## Al4C3 (R-3m): finding the pressure that gives the wanted density

Goal for Al4C3 (R-3m): find the pressure that gives a density of 3.105 g/cm³, to within 0.020 g/cm³. Runs are done in Quantum ESPRESSO 7.5 at the PBE level. We can set up runs at 0, 5, 10, 15 and 20 GPa and at no other setting.

At 0 GPa the result is 2.927 g/cm³. Current value too low. As pressure raises the density, 5 GPa is the setting to try now. It gives 3.015 g/cm³. Drawing a straight line through the two latest results points to roughly 10.1 GPa. At 10 GPa, the nearest setting, the value is 3.096 g/cm³. Close enough to 3.105 g/cm³. Stopped after three runs.